# Search over strain along [110] under uniaxial stress for a target density of GePb4C3 (P-43m)

For GePb4C3 (P-43m), the strain along [110] under uniaxial stress is varied until the density is within 0.01 g/cm³ of 8.91 g/cm³. All runs use PET-MAD-S 1.6 in UPET. The data set contains runs at -1.5, -0.75, 0, +0.75 and +1.5 % and at no other settings.

The first run, at 0 %, gives 8.88 g/cm³. The current value is too low. Since stretching a crystal usually lowers its density, the next setting is −1.5 %, which gives 8.94 g/cm³.

Fitting a straight line to the last two results puts the target near −0.75 %. The run at −0.75 %, the closest available setting, gives 8.91 g/cm³. This is within the tolerance, and the search ends.